I sought the thickness of a hydrogen-capped film with (111) faces at which the minimum direct gap of Sn (diamond) reaches 0.201 eV within 0.030 eV, using r2SCAN calculations in VASP. Calculations can be carried out only at the following settings: 3.8, 7.6, 11.3 and 15.1 Å.

I started the search at 7.6 Å, which gave 0.506 eV. The result is too high, but one point cannot show the direction of change, so I added a run at 11.3 Å. This gave 0.305 eV. The last step moved in the right direction but not far enough, so I went on to 15.1 Å, which gave 0.181 eV. This is close enough to 0.201 eV to fall within the tolerance, so no further runs were needed.

The runs discussed so far are summarised below, in the order in which I made them.

| thickness (Å) | minimum direct gap (eV) |
|---|---|
| 7.6 | 0.506 |
| 11.3 | 0.305 |
| 15.1 | 0.181 |